## Searching crystals that contain oxygen for a target elastic constant C11

Goal: find which of 12 crystals that contain oxygen comes to an elastic constant C11 of 227.1 GPa, within 7.0 GPa. I ran MACE-MPA-0+D3(BJ) in MACE 0.3.16, one candidate after another.

Earlier calculations already give the formation energy for all candidates. Here they are:

```
candidate                  formation energy (eV/atom)
KLiNb2O6 (R3)                                   -2.61
HfCd2GeO6 (R3)                                  -2.18
CaTiO3 (cubic perovskite)                       -3.32
TiSnPb2O6 (P4mm)                                -2.07
TiCd2SiO6 (Fm-3m)                               -2.24
Ca3ZnO4 (Pm-3m)                                 -2.76
MgTiO3 (cubic perovskite)                       -2.70
ZnO (zinc blende)                               -1.57
Mg3Zn2CdO6 (P3m1)                               -2.11
TiO2 (rutile)                                   -3.22
SnO2 (rutile)                                   -1.94
TiPbTeO2 (P4/mmm)                               -1.31
```

Among crystals that contain oxygen, a higher formation energy has mostly gone with a lower elastic constant C11 in earlier results, so I let that guide which candidate to try.

I began with MgTiO3 and got 331.3 GPa. That is too high, so next is a crystal with a higher formation energy: SnO2, with -1.94 eV/atom. It gives 228.0 GPa. This is the crystal I was looking for, so the search ends here.